Which of 9 crystals that contain manganese has a maximum zone-centre phonon frequency without LO shift of 301.2 cm⁻¹, within 6.0 cm⁻¹? The maximum zone-centre phonon frequency without LO shift is calculated with PBEsol in GPAW 26.7.0, one candidate at a time.

For each candidate, the mean atomic mass is already available:

| candidate | mean atomic mass (u) |
|---|---|
| HfMn (CsCl type) | 116.7 |
| MnCo (CsCl type) | 56.9 |
| BaMnF6 (Fm-3m) | 38.3 |
| MnAl (CsCl type) | 41.0 |
| MnZnS2 (P-3m1) | 46.1 |
| NbMnAlCo (F-43m) | 58.4 |
| MnW (CsCl type) | 119.4 |
| MnZn2Au (P4/mmm) | 95.7 |
| MnCdS2 (P-3m1) | 57.9 |

For crystals that contain manganese, earlier results link a higher mean atomic mass to a lower maximum zone-centre phonon frequency without LO shift in most cases. The choice of the next candidate follows this trend. First comes HfMn. Its maximum zone-centre phonon frequency without LO shift is 197.7 cm⁻¹. This is too low, so the next candidate has a lower mean atomic mass: MnZn2Au, at 95.7 u. It gives 238.4 cm⁻¹. A straight line through the last two results puts the target at a mean atomic mass of about 63.3 u. Of the crystals left, NbMnAlCo comes nearest (58.4 u) and gives 337.3 cm⁻¹. The search ends without a match. From the results so far and the rule that guided the search, the wanted crystal should have a mean atomic mass between 58.4 u and 95.7 u, yet no untried candidate falls in that range. The closest result was 337.3 cm⁻¹, for NbMnAlCo.